This section looks for the pressure that brings the lattice parameter a of Zr2Si3Sn2C3 (P3m1) to 3.1496 Å within 0.0030 Å. Each run is an r2SCAN calculation in GPAW 26.7.0. You can pick from 0, 2, 4 and 6 GPa, and no other settings are possible for the runs.

Our starting point is 0 GPa, with a result of 3.2054 Å. We know that pressure usually shortens the lattice parameters. With the current value too high, that points towards 2 GPa, and the run there gives 3.1856 Å.

Fitting a straight line to the last two points gives about 5.6 GPa. The closest setting we can use is 6 GPa, with a result of 3.1492 Å. That falls within the tolerance, so the search is finished.